## Search for a target bulk modulus in a set of crystals of four elements

The aim is to find, among 10 crystals of four elements, a crystal whose bulk modulus is 51.59 GPa to within 8.00 GPa. Candidates are calculated one after another using MACE-MPA-0+D3(BJ) in MACE.

Values of the volume per atom, known from earlier calculations, are listed for all candidates below.

```
candidate,structure,volume per atom (Å³)
HfIn2SiO7,Cm,13.775
Si3Ge2SnN8,Pm,11.918
CsRbNi2Cl6,P-6m2,25.940
Si2GeSnO8,Immm,9.410
Ga3SbAsP,Cm,23.766
YScAl2N4,R-3m,10.433
Bi4Te3Se2S,Pm,30.863
Ga4In3Sb4As3,R3m,28.681
SrTi2SnO6,Fm-3m,12.061
W2TeSe2S,Cm,21.195
```

Previous calculations on crystals of four elements show that a lower bulk modulus is mostly found together with a larger volume per atom. The next candidate is chosen with this in mind.

The search starts with Si2GeSnO8, and the result is 246.18 GPa.

The value lies above the target. Moving to a larger volume per atom, the next choice is Ga4In3Sb4As3 (volume per atom: 28.681 Å³), with the result 52.48 GPa.

This is the crystal that was sought, and the search ends here.